### Finding a target minimum direct gap within crystals of space group Cm that contain selenium

Among 9 crystals of space group Cm that contain selenium, I search for a minimum direct gap of 1.05 eV within 0.03 eV, using PBEsol in GPAW 26.7.0 with local orbitals for one candidate after another. I used structures that had been relaxed beforehand with r2SCAN.

Below, the candidates are listed with their known mean atomic mass.

| candidate | mean atomic mass (u) |
|---|---|
| Hf2Sn2SeS7 | 74.8 |
| Ge6TeSe5 | 79.9 |
| Pb2TeSe | 155.2 |
| Hf2Pt2SeS7 | 87.5 |
| Sn4Se5S3 | 80.5 |
| GePbSb2TeSe4 | 107.4 |
| Zr2Hf2SeS7 | 70.2 |
| Mg2Cd2Te3Se | 91.9 |
| Zn5Te4Se | 91.6 |

Among crystals of space group Cm that contain selenium, those with a higher mean atomic mass have mostly shown a larger minimum direct gap in earlier results. I relied on this when selecting candidates.

For Mg2Cd2Te3Se, the first candidate, I get 1.11 eV. Since the value is above the target, I choose Zn5Te4Se, whose mean atomic mass is lower at 91.6 u. Its result is 1.05 eV. With this result, the search is complete. This is the crystal I was after.